Using r2SCAN in VASP, I calculate the effective electron mass of one candidate at a time until one of 10 crystals of three elements reaches 0.098 mₑ, within 0.020 mₑ.

I start from the minimum direct gap of each candidate, known from earlier calculations:

```
candidate          minimum direct gap (eV)
Y2In3N5 (Immm)                         0.8
Zn4Te3Se (P-4m2)                       1.6
TlPbI3 (Cmcm)                          2.5
Y2Hf2O7 (C2/m)                         5.1
RbLiS (P4/nmm)                         3.5
Ag2CO3 (P6_3/mmc)                      1.2
Ge3Sn3N8 (P-6)                         1.2
In8As5P3 (P2)                          0.4
AlIn2As3 (I-4m2)                       0.8
Zn5PbSe6 (P3m1)                        1.3
```

Earlier results for crystals of three elements show that those with a larger minimum direct gap mostly have a larger effective electron mass. I use this to guide my choice.

I start with In8As5P3, whose effective electron mass comes out as 0.030 mₑ. Too low, so the next candidate should have a larger minimum direct gap. I pick Y2In3N5, with 0.8 eV, which gives 0.103 mₑ. So this is the crystal the search was after, and I stop here.